At what pressure does the density of La2TiRuO6 (P4/mmm) come to 7.49 g/cm³, within 0.01 g/cm³? This is settled by calculations with PBEsol in the unnamed plane-wave code. Calculations are available only at 0, 2, 4, 6 and 8 GPa.

Starting at 0 GPa, the result is 7.22 g/cm³.

The result is too low, and because pressure raises the density, the search moves to 4 GPa, where the value is 7.36 g/cm³.

By a linear estimate from the last two runs, the target lies at about 7.7 GPa. The nearest setting, 8 GPa, yields 7.49 g/cm³.

At 8 GPa, the result of 7.49 g/cm³ lies within the tolerance, and the search ends after three runs.